Which of 11 crystals of space group P-6m2 has an elastic constant C11 of 221 GPa, within 20 GPa? The elastic constant C11 is calculated for one candidate at a time with SevenNet-l3i5 in SevenNet 0.13.0. For each candidate, the mean nearest-neighbour distance is already known from earlier calculations:

```
candidate  mean nearest-neighbour distance (Å)
MgAu4Ge                                   2.73
TaMnFe4                                   2.46
Al2Co3Ru3                                 2.59
Mn3Fe3Sn2                                 2.51
Y2AlGaO6                                  1.98
Cu2AuSn                                   2.57
Al2Co3Ni3                                 2.50
Ta2Nb3N5                                  2.24
Al2Co3Rh3                                 2.60
TiNbN2                                    2.18
Ca3TiBi2C                                 2.76
```

Earlier results for crystals of space group P-6m2 show that those with a larger mean nearest-neighbour distance mostly have a lower elastic constant C11. This guides the choice of the next candidate. The calculation for Al2Co3Ni3, the first candidate, gives 252 GPa. Since the value is too high, the search turns to a larger mean nearest-neighbour distance, choosing Cu2AuSn (2.57 Å). It gives 86 GPa. On a straight line through the two latest results, the target corresponds to a mean nearest-neighbour distance near 2.51 Å. Next is Mn3Fe3Sn2, the closest of those left at 2.51 Å. It gives 227 GPa. That matches the target of 221 GPa, and the search stops with this crystal.